Question: at which strain along [001] under uniaxial stress does the volume per atom of Zr2Hf3C5 (C2/m) come to 12.85 Å³, within 0.01 Å³? I answer it with PET-OMat-S calculations in UPET 0.3.1. Only -1.6, -0.8, 0, +0.8 and +1.6 % can be computed, so I stay with those.

At 0 % the result is 12.74 Å³. So far the result is too low. I know that stretching a crystal usually gives it more volume. That points to +0.8 %, and there I got 12.79 Å³. The last two points, joined by a straight line, put the target near +1.76 %. Closest available: +1.6 %. It gives 12.85 Å³. That meets the target of 12.85 Å³, and I end the search.